Among 15 crystals that contain oxygen, I'm looking for one whose mean nearest-neighbour distance comes to 2.107 Å, within 0.020 Å. Method: PW91 in VASP, one candidate per run.

Known mean atomic mass for all candidates:

| candidate | mean atomic mass (u) |
|---|---|
| MgAl2O4 (spinel) | 20.32 |
| Ba2ScNbO6 (P4/mmm) | 50.85 |
| PbZrO3 (Amm2) | 69.28 |
| BaNbO3 (cubic perovskite) | 55.65 |
| MoS2O9 (Cmmm) | 25.34 |
| MgZnSnO4 (Imma) | 38.91 |
| Mg2SnO4 (spinel) | 33.05 |
| LuTaO4 (P-4m2) | 69.99 |
| LiGaO2 (R-3m) | 27.17 |
| LiTaNbHO6 (R3) | 37.78 |
| CaCdO2 (P4/mmm) | 46.12 |
| Ba2HfTiO6 (P4/mmm) | 59.70 |
| ZrGeO4 (P-4m2) | 37.98 |
| TaAlO4 (P-4m2) | 45.32 |
| Nb2O5 (C2/m) | 37.97 |

For crystals that contain oxygen, previous results show the mean nearest-neighbour distance is mostly larger where the mean atomic mass is higher. We use this to pick the next candidate.

First candidate: MgAl2O4. Its mean nearest-neighbour distance comes out at 1.939 Å. The result is below the target, so the next candidate should have a higher mean atomic mass. LiTaNbHO6 has 37.78 u and comes out at 1.769 Å. With LiTaNbHO6, the result moved off target despite its mean atomic mass. The search goes on. Since the value is too low, a crystal with a higher mean atomic mass is chosen next. This is PbZrO3, with 69.28 u, and it gives 2.114 Å. That matches the target of 2.107 Å, and the search is done after three runs.